Setting the lattice parameter c of NbMoN2 (P-6m2) by adjusting the share of Nb replaced by Hf

We want the share of Nb replaced by Hf at which NbMoN2 (P-6m2) has a lattice parameter c of 5.669 Å, give or take 0.005 Å, and find it with PBEsol in VASP. Any answer must be taken from the settings that can actually be run, which are 0, 33.3, 66.7 and 100 %.

At 33.3 %, the first value obtained is 5.684 Å.

Too high, then, and with one run there is no telling which direction helps. A run at 100 % follows and yields 5.766 Å.

Wrong direction, then: the next run is on the other side, at 0 %, and gives 5.669 Å.

That is close enough to the target of 5.669 Å, and the search stops after three runs.